At which share of Ge replaced by C does the lattice parameter b of Si3Ge4Sn (Cm) reach 3.39 Å, within 0.03 Å? I answer this with PBEsol calculations in GPAW. Keep in mind that the calculations cover just 0, 25, 50, 75 and 100 %. Values in between were not computed.

I start at 100 % and get 2.91 Å.

My first run already used a setting at one end of the range, and its value came out too low. That leaves only settings on one side, so I try 75 % next. It gives 3.39 Å.

That is close enough to 3.39 Å, and the search ends.